Screening crystals that contain phosphorus by band gap

Which of 9 crystals that contain phosphorus has a band gap of 2.4 eV, within 0.1 eV? To answer this, HSE06 calculations in PySCF were run for one candidate at a time. All structures were taken from prior relaxations with PBEsol. Each candidate's mean atomic mass was available in advance and is tabulated here.

| candidate | structure | mean atomic mass (u) |
|---|---|---|
| Al4Sb3P | P-43m | 63.0 |
| AlSbAsP | P3m1 | 63.7 |
| Al3As2P | P3m1 | 43.6 |
| Cd2PI | P3m1 | 95.7 |
| Al2AsP | Pmn2_1 | 40.0 |
| Ga2InP3 | Imm2 | 57.9 |
| Al3AsP2 | P3m1 | 36.3 |
| AlIn3P4 | P3m1 | 61.9 |
| Al2InAsP2 | I-4m2 | 50.9 |

The search drew on earlier results for crystals that contain phosphorus, in which a higher mean atomic mass mostly coincided with a smaller band gap.

Candidate 1, Al4Sb3P, gave a band gap of 1.5 eV. The result lay below the target. The next candidate, Al2AsP, had a lower mean atomic mass (40.0 u) and gave 2.4 eV. With this result inside the tolerance, the crystal was identified and no further candidates were examined. The search used two runs.